**Candidates for a target Debye temperature among crystals of four elements**

Question: which of 12 crystals of four elements has a Debye temperature of 262.9 K, within 20.0 K? The Debye temperature is calculated with SevenNet-l3i5 in SevenNet 0.13.0, one candidate at a time. The candidates and their mean nearest-neighbour distance, taken from earlier calculations:

| candidate | mean nearest-neighbour distance (Å) |
|---|---|
| ZnCdHg2Te4 (I-42m) | 2.7591 |
| ZrCdCu2Se4 (I-42m) | 2.5066 |
| Y2TiAlO6 (P4/mmm) | 2.0250 |
| LaAlNiSb (Pmn2_1) | 2.6857 |
| La8SeS7O4 (Pm) | 2.5894 |
| Si2Ge2PbC (Imm2) | 2.1239 |
| CsRbTiCl6 (F-43m) | 2.6606 |
| Sc2TaNbO8 (C2) | 1.9521 |
| CsLiTa2O6 (P4/mmm) | 2.1874 |
| TiTaNbC3 (Pm) | 2.2058 |
| CoNiCuPd (Pmm2) | 2.4867 |
| ZnSn2PbO4 (I4mm) | 2.1765 |

Among crystals of four elements, a larger mean nearest-neighbour distance mostly goes with a lower Debye temperature, according to earlier results. The choice of the next candidate follows this trend. Starting with Y2TiAlO6 gives 571.0 K. Too high. Moving to a larger mean nearest-neighbour distance, CoNiCuPd (2.4867 Å) is calculated next and gives 359.4 K. A straight line through the last two results puts the target at a mean nearest-neighbour distance of about 2.6973 Å. Of the remaining candidates, LaAlNiSb comes nearest (2.6857 Å). It gives 243.6 K. This crystal satisfies the tolerance for the target value 262.9 K, which ends the search after three runs.